# Matching a target band gap within crystals of three elements

Goal: among 11 crystals of three elements, find one whose band gap is 1.7 eV, allowing 0.2 eV either way. We run LDA in Quantum ESPRESSO for one candidate at a time. We relaxed the structures with HSE06+D3 first and then ran the calculations on them.

For each candidate the mean atomic mass is already available:

| candidate | structure | mean atomic mass (u) |
|---|---|---|
| Zr2Se3S | P-3m1 | 75 |
| P2Te2Se | R-3m | 79 |
| Bi2Te2Se | R-3m | 150 |
| Sb2TeSe2 | R3m | 106 |
| Mo2SeS3 | Pm | 61 |
| Ga2SeS | Cm | 63 |
| H3CF | P2_1/c | 7 |
| La2Te2S | R-3m | 113 |
| PbH3F | Pnma | 46 |
| AlIn2Se3 | P1 | 82 |
| ZrCu2Cl6 | R-3 | 48 |

For crystals of three elements, earlier results suggest that the mean atomic mass and the band gap tend to move in opposite directions: a higher mean atomic mass mostly means a smaller band gap. That guides which candidate to try. Our first calculation is for P2Te2Se. The result is 0.2 eV. That is too low, so we pick a crystal with a lower mean atomic mass next: PbH3F, whose mean atomic mass is 46 u. It gives 4.1 eV. A linear estimate from the last two results points to a mean atomic mass of roughly 66 u. The closest remaining candidate is Ga2SeS, at 63 u, which gives 1.1 eV. Drawing a straight line through the last two points, the target should be near a mean atomic mass of 60 u. We take Mo2SeS3 (61 u), the nearest one left, and get 0.9 eV. Mo2SeS3 does not follow the rule of thumb: its result moved away from the target. So the mean atomic mass is not everything, and we continue. Since that falls short, we go for a lower mean atomic mass. ZrCu2Cl6, with a mean atomic mass of 48 u, gives 1.6 eV. This crystal meets the target of 1.7 eV within the tolerance, and the search ends.